Which of the crystals that contain carbon has the wanted minimum direct gap

Which of 12 crystals that contain carbon has a minimum direct gap of 1.179 eV, within 0.200 eV? Candidates are calculated one at a time with PBE+D3(BJ) in VASP. Volumes per atom for each candidate, from earlier calculations:

| candidate | structure | volume per atom (Å³) |
|---|---|---|
| VBiC2 | R3m | 16.476 |
| Si3GeC2O4 | C2 | 11.088 |
| Li2Be2CS | P4mm | 9.738 |
| HC | P-3m1 | 6.327 |
| SiC | P6_3/mmc | 15.832 |
| NaH4C3N3O4 | P-1 | 9.870 |
| Si4GeC7 | P-6 | 12.939 |
| SnC | zinc blende | 16.210 |
| Si4SnC7 | P-6 | 13.221 |
| ScInCS | P3m1 | 20.481 |
| LiH3CO3 | Pna2_1 | 9.430 |
| K4PbTeC | R3m | 40.184 |

For crystals that contain carbon, past results show a larger volume per atom usually together with a smaller minimum direct gap. Candidates are picked accordingly.

A first calculation on LiH3CO3 returns 5.211 eV. Too high. Next is ScInCS, which has a larger volume per atom (20.481 Å³), giving 1.106 eV. This is the crystal we were looking for, so the search stops here.